### Screening films that contain titanium by density of states near the Fermi level

Which of 10 films that contain titanium has a density of states near the Fermi level of 1.2 states/eV per atom, within 0.1 states/eV per atom? The density of states near the Fermi level is calculated for one candidate at a time with r2SCAN in GPAW 26.7.0.

The mean nearest-neighbour distance of every candidate is known from earlier calculations and listed below.

```
candidate        crystal structure                     film  mean nearest-neighbour distance (Å)
TiTaSi4(110)                  F222                    8.3 Å                               2.5117
TiCoSiGe(100)               Pmn2_1                    5.7 Å                               2.3805
Ti3Ta2(0001)                     –  12 Å, Ta at the surface                               2.8848
Ti2SiGe(100)                Pmn2_1                    7.3 Å                               2.4920
TiCu2(001)                    Cmcm                   10.9 Å                               2.5530
TiSi(010)                     Cmmm                   12.3 Å                               2.6405
TiC(001)                 rock salt                    6.4 Å                               2.1281
TiMo(010)                     Cmmm                    9.3 Å                               2.6672
TiGe2(010)                    Fddd                    8.5 Å                               2.5880
ZrTiSi2Ge2(100)                 C2                    4.4 Å                               2.5029
```

Earlier calculations on films that contain titanium show mean nearest-neighbour distances and densities of states near the Fermi level rising mostly together: a larger mean nearest-neighbour distance tends to come with a higher density of states near the Fermi level. The search relies on this. The first candidate is TiSi(010), with a density of states near the Fermi level of 0.6 states/eV per atom. The result lies below the target. A crystal with a larger mean nearest-neighbour distance comes next, Ti3Ta2(0001) (2.8848 Å), and gives 1.5 states/eV per atom. The last result is above the target, so TiMo(010) follows, whose mean nearest-neighbour distance of 2.6672 Å is smaller. It yields 1.2 states/eV per atom. With this result, the crystal fits the target of 1.2 states/eV per atom, and no further candidates are needed. The search took three runs.